**Screening of films with (101) faces by work function**

From a set of 9 films with (101) faces, a crystal with a work function of 5.66 eV, allowing a deviation of 0.06 eV, is to be found. Each candidate is calculated individually in VASP 6.6.1 at the PBE level. The mean nearest-neighbour distance of each candidate, known from earlier calculations, is listed below.

<table>
<tr><th>candidate</th><th>crystal structure</th><th>film</th><th>mean nearest-neighbour distance (Å)</th></tr>
<tr><td>LaRu2P2(101)</td><td>I4/mmm</td><td>3.8 Å</td><td>2.42</td></tr>
<tr><td>Zr2Zn(101)</td><td>I4/mmm</td><td>12.6 Å</td><td>2.92</td></tr>
<tr><td>GdFe2Sb2(101)</td><td>I4/mmm</td><td>7.5 Å</td><td>2.55</td></tr>
<tr><td>BaCo2As2(101)</td><td>I4/mmm</td><td>11.4 Å</td><td>2.48</td></tr>
<tr><td>In2Ni(101)</td><td>I4/mcm</td><td>6.3 Å</td><td>2.62</td></tr>
<tr><td>CaFe2AsP(101)</td><td>–</td><td>7 Å, As at the surface</td><td>2.36</td></tr>
<tr><td>CuO(101)</td><td>P4_2/mmc</td><td>5.1 Å</td><td>1.86</td></tr>
<tr><td>CoPt(101)</td><td>P4/mmm</td><td>6.5 Å</td><td>2.60</td></tr>
<tr><td>TiMo5(101)</td><td>P4/mmm</td><td>9.0 Å</td><td>2.62</td></tr>
</table>

For films with (101) faces, it is known from earlier results that a larger mean nearest-neighbour distance is mostly accompanied by a smaller work function. This trend is used to select the next candidate. As the first candidate, LaRu2P2(101) is calculated, and its work function comes out as 4.37 eV. This result is below the target, so a crystal with a smaller mean nearest-neighbour distance is taken next: CuO(101), whose mean nearest-neighbour distance is 1.86 Å. It gives 5.62 eV. This is within the tolerance around the target of 5.66 eV, so this crystal is the one sought. The search is ended after two runs.